For Ni4Pt (R-3m), the biaxial strain in the (0001) plane is varied until the strain normal to the plane reaches 1.34 %, within 0.10 %. Each value comes from PBE in VASP 6.6.1. Only the settings -2, -1, +1 and +2 % are available for runs.

A first run at −1 % yields 0.70 %. A crystal that is stretched in a plane usually gets thinner across it. With the value so far too low, the search continues at −2 %, which yields 1.41 %. That is close enough to the target of 1.34 %, and no further runs are needed.